Using the strain along [0001] under uniaxial stress to bring the mean nearest-neighbour distance of Cd3Te2Se (P3m1) to a wanted value

Problem: at which strain along [0001] under uniaxial stress does the mean nearest-neighbour distance of Cd3Te2Se (P3m1) reach 2.714 Å, within 0.001 Å? We answer this with PBEsol calculations in Quantum ESPRESSO 7.5. Calculations are available only at the following settings: -3.6, -2.4, -1.2 and 0 %.

A first calculation at 0 % returns 2.725 Å. Physics tells us that stretching a crystal usually moves its atoms apart. With the current value too high, the search moves to -2.4 %, which gives 2.717 Å.

Next, a straight line through the two latest points suggests about -3.3 %. The nearest available choice, -3.6 %, yields 2.712 Å. Between the neighbouring settings -3.6 % and -2.4 % lies the target, 2.714 Å, but neither result is within the tolerance. The search therefore ends without a match. The closest is -3.6 %, giving 2.712 Å. Interpolating in a straight line gives about -3.1 %.